This search finds the biaxial strain in the (010) plane that brings the volume per atom of Ni3Cu3Sn2 (Pm) to 12.692 Å³, with a tolerance of 0.030 Å³. All runs were done with PBEsol in VASP. For this question, the choice is limited to -2.4, -1.2, 0, +1.2 and +2.4 %, since those are the only settings at which runs are possible.

We start at 0 %. This gives 13.025 Å³. At this point the result is too high. It is known that stretching a crystal usually gives it more volume. Following that, the next run uses -1.2 %, and the value there is 12.855 Å³. Fitting a straight line to the last two runs gives about -2.4 %. The nearest available setting, -2.4 %, yields 12.686 Å³. This is acceptably close to the target of 12.692 Å³, so the search is complete.